We searched 10 crystals that contain strontium for one with a volume per atom of 13.57 Å³, within 0.40 Å³, computing the volume per atom of each candidate in turn with PBEsol in GPAW.

For each candidate the mean atomic mass was known beforehand, as the table shows.

```
candidate   structure  mean atomic mass (u)
Sr5AlAg4       P4/mmm                 89.66
SrCo2As2       I4/mmm                 71.07
Sr2BiSbO6        C2/m                 60.20
SrScGeH         P-6m2                 51.55
Sr2HfSnO6        C2/m                 56.84
SrGa4          I4/mmm                 73.30
Sr2HfPbO6      P4/mmm                 65.69
SrPbS3            R3m                 78.20
BaSrHfSnO6      F-43m                 61.81
SrNbO3           R-3c                 45.70
```

In earlier results for crystals that contain strontium, the volume per atom was mostly larger where the mean atomic mass was higher. The search uses this as a guide.

We started with SrCo2As2, which gives 17.55 Å³.

The result exceeds the target, so the next choice was BaSrHfSnO6, with its lower mean atomic mass of 61.81 u. It gives 13.93 Å³.

That is close enough to the target, 13.57 Å³, and the search ends with this crystal after two runs.